For BaO2 (I4/mmm), the strain along [001] under uniaxial stress is to be found at which the minimum direct gap equals 3.709 eV to within 0.008 eV. The question is answered by calculations with HSE06, using VASP 6.6.1. No settings other than -3, -2, -1 and 0 % were considered in the calculations.

The value obtained in the first run, at 0 %, is 3.797 eV. The extreme setting used first gave too high a value. Consequently, only the settings on one side were left to be tried, and the run with -1 % followed, yielding 3.761 eV. A straight line through the last two runs reaches the target at about -2.4 %. The nearest available setting is -2 %, which gives 3.723 eV. Since the target was approached but not reached, the setting is moved further, to -3 %. This gives 3.685 eV. Although 3.709 eV is bracketed by the results for -3 % and -2 %, which are neighbouring settings, neither result is close enough to it. No finer setting is available. The best result is 3.723 eV, for -2 %, and linear interpolation puts the target at about -2.4 %.